Using Quantum ESPRESSO 7.5 at the rev-vdW-DF2 level, we search for the biaxial strain in the (100) plane at which MgZn2O3 (I-4m2) attains a band gap of 1.384 eV, to within 0.007 eV. The geometries used here were obtained from earlier relaxations with PBEsol. Runs are available exclusively at -1, 0, +1 and +2 %, and no intermediate settings were examined.

The first calculation, at 0 %, gives 1.449 eV. As the result lies above the target and the direction of change is not yet known, a second calculation is carried out at +1 %. It gives 1.386 eV. As this matches 1.384 eV within the tolerance, the procedure is complete after two runs.